Looking for an ionisation energy of 5.29 eV within 0.20 eV among 11 films with (100) faces, calculating one candidate at a time with HSE06@PBE in GPAW. The structures used here were relaxed with PBE first. From earlier calculations we already know the band gap for every candidate. Here they are:

```
candidate      crystal structure             film  band gap (eV)
GaTlTeSe(100)             P4/mbm            4.2 Å            1.4
MgF2(100)                 rutile           11.7 Å            8.6
NbGaO4(100)                 Cmmm            6.5 Å            3.7
YTaO4(100)                  P2_1           10.3 Å            4.9
MgSiO3(100)                 C2/m           20.8 Å            5.0
GaInAsP(100)              Pmn2_1            8.3 Å            1.8
CaH2(100)                   Pnma            8.9 Å            4.3
Si5Ge(100)                  Imm2  5.8 Å, H-capped            2.2
GeO2(100)                 rutile           11.2 Å            3.4
HfO2(100)               P4_2/nmc           14.4 Å            5.6
Si3Sn(100)                  Fmm2  8.1 Å, H-capped            1.7
```

Among films with (100) faces, a larger band gap mostly goes with a higher ionisation energy in earlier results. We use that to guide the choice.

The first run is YTaO4(100), giving 7.94 eV. Too high, so we chose Si5Ge(100), with a smaller band gap of 2.2 eV. It gives 5.23 eV. This is the crystal we were looking for, found after two runs.